Runs with HSE06@PBE in GPAW are made on 12 crystals of three elements, one candidate at a time, to find one with a band gap of 2.94 eV to within 0.10 eV. These runs used structures relaxed previously with PBE. Below, for each candidate, is its mean atomic mass, which is known beforehand.

```
candidate  structure  mean atomic mass (u)
B3PN2         Cmc2_1                  15.2
ZnGa2S4         Ama2                  47.6
LiBiTe2          R3m                 117.8
Cd5TeSe4       I-4m2                 100.6
Ga2AsP          P3m1                  61.3
Hg2As3I         C2/c                 125.5
Na3NbO8        I-42m                  24.2
TlAu3O2        P-3m1                 137.9
PbGeO3           R32                  65.6
AlIn2As3          Cc                  80.2
AgBO2          I-42d                  37.7
Na3SbS4      P-42_1c                  39.9
```

The choice is steered by earlier results for crystals of three elements, in which mean atomic mass and band gap mostly move in opposite directions, a higher mean atomic mass going with a smaller band gap.

The first candidate is Cd5TeSe4, and its band gap comes out as 1.05 eV.

As the result is below the target, the next candidate should have a lower mean atomic mass. Na3SbS4, at 39.9 u, comes out at 2.93 eV.

This crystal is the one sought, and the search ends.